**Screening of films that contain indium for a given ionisation energy**

Among 8 films that contain indium, we searched for one with an ionisation energy of 4.838 eV to within 0.020 eV. Each candidate was calculated in turn with PBE+D3 as implemented in Quantum ESPRESSO. The calculations used structures that had previously been relaxed with PBEsol. The band gap of each candidate is known from earlier calculations and is listed below.

| candidate | crystal structure | film | band gap (eV) |
|---|---|---|---|
| GaInSb2(11-20) | P3m1 | 8.9 Å | 0.94 |
| In2PN(110) | – | 8 Å, N at the surface | 0.22 |
| InP(110) | – | 8 Å, P at the surface | 1.32 |
| InAs(110) | zinc blende | 10.8 Å | 0.66 |
| In2AsN(11-20) | P3m1 | 7.7 Å | 0.40 |
| AlInO3(11-20) | R3m | 9.7 Å | 1.41 |
| In2AsP(110) | – | 8 Å, As at the surface | 1.15 |
| In2SbP(110) | – | 8 Å, Sb at the surface | 0.50 |

Earlier results for films that contain indium show that those with a larger band gap mostly have a higher ionisation energy. This trend guides the choice of candidates.

For the first candidate, In2AsP(110), the ionisation energy came out as 4.908 eV. The value was too high. The next candidate, InAs(110), has a smaller band gap of 0.66 eV, and it gave 4.828 eV. It is therefore the crystal that was looked for. The search required two runs.